This section searches 10 crystals that contain beryllium for a cohesive energy of 4.62 eV/atom, within 0.09 eV/atom. Each candidate is calculated in turn with RPA@HF in VASP. These calculations start from structures relaxed with r2SCAN. The candidates and their known mean atomic mass are listed below.

```
candidate,structure,mean atomic mass (u)
Be4Se3O,P-43m,36.1
BeAl2SiN4,I-42m,18.4
Be4S3O,P-43m,18.5
BeAl2SiP4,I-42m,26.9
BeCdTeSe,Pmm2,82.0
BeAl2SiAs4,I-42m,48.8
Be2AlCuS4,I-42m,29.6
ZnBeTe2,R3m,82.4
MgBeC4,Cmmm,13.6
Be2GaCuS4,I-42m,34.9
```

The choice of candidates is guided by earlier results. For crystals that contain beryllium, those with a higher mean atomic mass mostly have a lower cohesive energy.

1. The first run is for BeCdTeSe. It gives 2.78 eV/atom.
2. The target is higher than this. A lower mean atomic mass is needed. Be2AlCuS4, with 29.6 u, yields 4.12 eV/atom.
3. The result is too low. So the search turns to a lower mean atomic mass. The choice is MgBeC4, at 13.6 u. Its result is 5.08 eV/atom.
4. A linear estimate gives about 21.3 u for the mean atomic mass. Among the remaining crystals, Be4S3O at 18.5 u is nearest. It gives 4.59 eV/atom.

This value is close enough to the target. No further crystal is checked.